Screening films with (100) faces for a target ionisation energy

Among 13 films with (100) faces, we look for one with an ionisation energy within 0.100 eV of 5.937 eV. Calculations with PBE in VASP 6.6.1 are run for one candidate at a time.

For each candidate the band gap is already known from earlier calculations:

\begin{tabular}{lrrr}
\hline
candidate & crystal structure & film & band gap (eV) \\
\hline
InCuSe2(100) & Pmn2\_1 & 8.3 Å & 0.417 \\
HfO2(100) & Pca2\_1 & 13.2 Å & 4.150 \\
Sc4InN5(100) & I4/m & 10.8 Å & 1.160 \\
CaCdF4(100) & Pmmn & 5.8 Å & 3.602 \\
AlGaO3(100) & C2/m & 11.8 Å & 2.957 \\
Cd5Te2S3(100) & I-4m2 & 4.4 Å & 1.386 \\
In5Sb2As3(100) & Imm2 & 6.8 Å & 0.475 \\
Sr4Bi2O(100) & I4/mmm & 5.1 Å & 0.558 \\
CdSn2O3(100) & C2/m & 9.1 Å & 1.513 \\
Ta2Nb3N5(100) & C2 & 5.2 Å & 0.149 \\
Si2Ge(100) & C2/m & 17.7 Å, H-capped & 0.806 \\
AlB2N3(100) & Imm2 & 8.2 Å & 2.438 \\
Al2GaSb2As(100) & Imm2 & 4.3 Å & 1.513 \\
\hline
\end{tabular}

Earlier results for films with (100) faces show that those with a larger band gap mostly have a higher ionisation energy. This guides the choice. Our first choice is CdSn2O3(100), and its ionisation energy is 4.478 eV. To bring the value up, we pick a crystal whose band gap is larger: AlGaO3(100), at 2.957 eV. The result is 6.811 eV. A linear estimate based on the last two results points to a band gap of about 2.416 eV. We take AlB2N3(100), whose band gap of 2.438 eV is closest among those left, and get 5.646 eV. To summarize the outcome: the wanted crystal should have a band gap between 2.438 eV and 2.957 eV, judging by the results and by the rule used throughout. None of the untried candidates lies there, so the search stops without a match. For reference, the closest value is 5.646 eV, found for AlB2N3(100).